Picking a crystal with a given density from crystals of space group P1 that contain nitrogen

Which of these 10 crystals of space group P1 that contain nitrogen reaches a density of 4.14 g/cm³ (within 0.10 g/cm³)? We check one candidate after another with GFN1-xTB calculations in tblite. The mean atomic mass is already known for every candidate, as listed below.

| candidate | mean atomic mass (u) |
|---|---|
| Si4GeSnN8 | 29.70 |
| Y2Ga9InN12 | 45.34 |
| HfSi4PbN8 | 43.58 |
| HfSi4GeN8 | 33.97 |
| Si9Ge3N16 | 24.81 |
| In5AsP3N | 75.60 |
| AlGaB10As2N10 | 20.61 |
| ZrSi4GeN8 | 27.73 |
| YGa9In2N12 | 46.42 |
| B4AsPN2 | 22.14 |

For crystals of space group P1 that contain nitrogen, earlier results suggest that the mean atomic mass and the density tend to rise together: a higher mean atomic mass mostly means a higher density. That guides which candidate to try.

The first candidate is HfSi4GeN8, and its density comes out as 5.00 g/cm³.

That is too high. The next candidate, AlGaB10As2N10, has a lower mean atomic mass (20.61 u) and gives 2.76 g/cm³.

A straight line through the last two results puts the target at a mean atomic mass of about 28.84 u. Of the candidates left, Si4GeSnN8 comes nearest (29.70 u), and it gives 4.44 g/cm³.

A linear estimate from the last two results points to a mean atomic mass of roughly 28.08 u. The closest remaining candidate is ZrSi4GeN8, at 27.73 u, which gives 4.12 g/cm³.

So this crystal matches within the tolerance, and the search stops here.